The task was to set the biaxial strain in the (100) plane so that Rb2GeS3 (C2/m) had a density of 3.037 g/cm³, within 0.005 g/cm³. Calculations with MACE-MPA-0+D3(BJ) in MACE answered it. The answer had to come from runs at -1, -0.5, 0, +0.5 and +1 %. Those were the only settings allowed.

The search began at 0 %, which gave 3.086 g/cm³. The current value was too high. The next step followed from the fact that stretching a crystal usually lowers its density. We chose +0.5 %. It gave 3.063 g/cm³. Fitting a straight line to the last two points gave about +1.07 %. At +1 %, the nearest available setting, the value was 3.040 g/cm³. This lay within the tolerance of the target, so we stopped.